**Finding the right strain along [1-100] under uniaxial stress for a target transverse strain in Ga2SeS (P6_3mc)**

At which strain along [1-100] under uniaxial stress does the transverse strain of Ga2SeS (P6_3mc) come to −0.406 %, within 0.040 %? I tried to answer this with PBE+D3(BJ) calculations in VASP. Only the following settings could be computed: -2, -1, +1 and +2 %.

The first calculation, at −1 %, comes out at 0.233 %. So far the value was too high. It is well established that a crystal that is stretched in one direction usually shrinks across it, so the next setting to try was +1 %, and it gave −0.226 %.

By a straight line through the last two points, the target should lie around +1.8 %. At +2 %, the nearest setting, the result is −0.432 %. This falls within the tolerance, and I stopped there.